The aim was to find the strain along [001] under uniaxial stress for which the Fermi velocity of NiSi2 (fluorite) equals 6.635 ×10⁵ m/s to within 0.005 ×10⁵ m/s. To this end, r2SCAN calculations were run with the unnamed code. Runs are available at -3, -2, -1 and 0 % only.

At 0 %, a value of 6.653 ×10⁵ m/s was obtained in the first run. A value above the target was obtained in the first run, which used a setting at one end of the range. The search is therefore continued on the one remaining side, with −1 %. The result is 6.638 ×10⁵ m/s. The target of 6.635 ×10⁵ m/s is thus met within the tolerance, and the search is ended after two runs.